For SiO2 (rutile), the aim is a minimum direct gap of 7.2 eV within 0.1 eV. The biaxial strain in the (001) plane is varied, and each setting is calculated with G0W0@PBE in ABINIT 10.8.3. These calculations start from structures that had previously been relaxed with PBE. Only the settings -3, -1.5, 0, +1.5 and +3 % were available for the runs.

The initial setting is 0 %, and it gives 7.5 eV. The first value is too high. A run at -1.5 % is needed to establish the direction, and it gives 7.8 eV. Based on a linear estimate through the last two runs, the target should lie at about +1.5 %. At +1.5 %, the nearest available setting, the result is 7.3 eV. This is within the tolerance, and the search ends with three runs in total.

The table below lists all runs described above, in the order in which they were made.

```
strain (%)  minimum direct gap (eV)
0                               7.5
-1.5                            7.8
1.5                             7.3
```